**The volume per atom of crystals of space group P-3m1: a search for a target value**

The task is to find a crystal with a volume per atom of 20.05 Å³ among 11 crystals of space group P-3m1. A result within 0.70 Å³ counts. We run PBE in VASP, one candidate at a time. Below is the known mean atomic mass of each candidate.

| candidate | mean atomic mass (u) |
|---|---|
| In3CuAu2Sn6 | 126.2 |
| MgAl2C2 | 20.5 |
| TaNbN2 | 75.5 |
| CoNi2Sn6 | 98.7 |
| SrMg2N2 | 32.8 |
| MnCrSb2 | 87.6 |
| Y2GaInSe6 | 83.6 |
| ScGaCu2O4 | 38.2 |
| TiCuS2 | 43.9 |
| CaCd2Sb2 | 101.7 |
| Ba3HfTi2O9 | 55.3 |

In earlier results for crystals of space group P-3m1, mean atomic mass and volume per atom mostly rise together. So we pick candidates by their mean atomic mass. First up: TaNbN2. We get a volume per atom of 10.74 Å³. Since the value is too low, a crystal with a higher mean atomic mass is chosen next. This is CaCd2Sb2, with 101.7 u, and it gives 29.53 Å³. A linear estimate from the last two results points to a mean atomic mass near 88.5 u. The closest remaining candidate is MnCrSb2, with 87.6 u. Its result is 20.13 Å³. So this is the crystal that matches the target of 20.05 Å³. The search ends.